For WMoS4 (P-6m2), the aim is a mean nearest-neighbour distance of 2.3967 Å, within 0.0009 Å, and the quantity to be varied is the pressure. The calculations were carried out at the PBE+D3(BJ) level in GPAW. Calculations are, however, available only at 0, 2, 4 and 6 GPa, so the answer must be drawn from these settings alone.

A first calculation at 0 GPa produces 2.4035 Å.

It is known that pressure usually brings the atoms closer together. As the result obtained so far is too high, the search moves accordingly to 2 GPa, where the value is 2.3970 Å. This agrees with the target of 2.3967 Å to within the tolerance, and the search ends after two runs.